Which strain along [110] under uniaxial stress brings BaO2 (I4/mmm) to the desired density

For BaO2 (I4/mmm), the aim was to find the strain along [110] under uniaxial stress at which the density reaches 5.555 g/cm³, to within 0.006 g/cm³. The calculations were made with PBE in the unnamed plane-wave code. Runs are possible only at the following settings: -1.5, 0, +1.5 and +3 %.

The calculation at 0 %, the first of the series, gave 5.521 g/cm³.

With the result too low, I relied on the fact that stretching a crystal usually lowers its density. That points towards -1.5 %, which gave 5.558 g/cm³.

With this result the target is met within the tolerance, after two runs.